Target maximum zone-centre phonon frequency without LO shift: 958 cm⁻¹, within 40 cm⁻¹. Candidates: 11 crystals of space group Pmn2_1. Calculated one by one, PBE, VASP.

Each candidate already has a calculated volume per atom. The values are below.

| candidate | volume per atom (Å³) |
|---|---|
| Li3PO4 | 9.93 |
| Cd2SeS | 27.88 |
| LiAgH2 | 10.64 |
| AlNi2As | 13.55 |
| CdZnS2 | 23.01 |
| ZrTiPt2Si2 | 15.80 |
| InHO2 | 10.41 |
| ZrTiSi2 | 16.35 |
| Ga2SeS | 25.44 |
| In2AsN | 21.81 |
| TaVO5 | 13.33 |

We pick using a trend seen before in crystals of space group Pmn2_1. Those with a larger volume per atom mostly have a lower maximum zone-centre phonon frequency without LO shift. The trend is not assumed beyond crystals of space group Pmn2_1. First candidate: ZrTiSi2. Maximum zone-centre phonon frequency without LO shift: 419 cm⁻¹. This is below the target, so a crystal with a smaller volume per atom is next: LiAgH2, with 10.64 Å³. It gives 1228 cm⁻¹. Linear estimate for volume per atom: 12.55 Å³. TaVO5 is closest among those left, with 13.33 Å³. Value 961 cm⁻¹. This crystal is the one we wanted. Search done after three runs.